### In2AsP (P-4m2): the biaxial strain in the (001) plane that gives a chosen density

The density of In2AsP (P-4m2) should reach 5.135 g/cm³ within 0.007 g/cm³. The biaxial strain in the (001) plane is varied to find the point. Method: PET-MAD-S 1.6+D3(BJ), program: UPET. The choice is limited to -1.2, 0, +1.2 and +2.4 %. Runs at other settings are not possible.

The first run is at 0 %. It gives 5.226 g/cm³. Stretching a crystal usually lowers its density. The value so far is too high. So +2.4 % is tried next. It gives 5.134 g/cm³. This lies within the tolerance. The search ends. Between the runs, interpolation gives about +2.37 % for exactly 5.135 g/cm³.